The search covers 13 crystals of space group Cm that contain phosphorus, and ends when a candidate with a mean nearest-neighbour distance of 2.3796 Å, within 0.0100 Å, is found. Each r2SCAN calculation is done in VASP.

The table below gives the known mean atomic mass of every candidate.

| candidate | mean atomic mass (u) |
|---|---|
| AlGa4AsP4 | 50 |
| Al2GaAsP2 | 43 |
| In5As4P | 90 |
| Al4SbP3 | 40 |
| In6As5P | 91 |
| In4As3P | 89 |
| AlIn2AsP2 | 66 |
| GaIn3P4 | 67 |
| KPH2SeO3 | 25 |
| Al4Ga2AsP5 | 40 |
| Al5As4P | 47 |
| Ga6As5P | 69 |
| Al6As5P | 47 |

Earlier results for crystals of space group Cm that contain phosphorus show that those with a higher mean atomic mass mostly have a larger mean nearest-neighbour distance, which guides the choice of candidate. GaIn3P4 is tried first and gives 2.4583 Å. Too high, so AlIn2AsP2 is chosen next for its lower mean atomic mass of 66 u. Its result is 2.4484 Å. Since this lies above the target, the next candidate is Al5As4P, with a lower mean atomic mass of 47 u. It gives 2.4237 Å. The result exceeds the target, so a crystal with a lower mean atomic mass is needed. Al2GaAsP2, with 43 u, gives 2.3804 Å. This is the crystal being sought, so the search ends here.